At which pressure does the lattice parameter c of AlP (wurtzite) come to 6.2670 Å, within 0.0080 Å? We find out with PBEsol in Quantum ESPRESSO. We can run the calculation only at 0, 2, 4 and 8 GPa.

The search starts at 0 GPa, with a result of 6.3357 Å. Here pressure usually shortens the lattice parameters. Our result is too high, so 4 GPa is the sensible next step. It yields 6.2497 Å. Between 0 GPa and 4 GPa the value crosses the target. At 2 GPa, inside this range, we find 6.2907 Å. The search ends without a match. Results for 2 GPa and 4 GPa bracket the target of 6.2670 Å, but both miss the tolerance. We report 4 GPa as the closest, at 6.2497 Å. Linear interpolation puts the target near 3.2 GPa.